At what biaxial strain in the (010) plane does the mean nearest-neighbour distance of Si3Ge3N8 (Cc) reach 1.7858 Å, within 0.0010 Å? This is determined by calculations with PBE in the unnamed plane-wave code. The available settings are limited to 0, +1, +2 and +3 %, and no runs can be made at other values.

The initial run at +2 % gives a value of 1.7927 Å. It is known that stretching a crystal usually moves its atoms apart. With the current value too high, this points to 0 % as the next setting, which gives 1.7797 Å. From a straight line through the last two points, about +0.9 % is expected to meet the target. The nearest setting is +1 %, and it gives 1.7862 Å. The run at +1 % gives 1.7862 Å, which meets the target. Three runs were needed in total.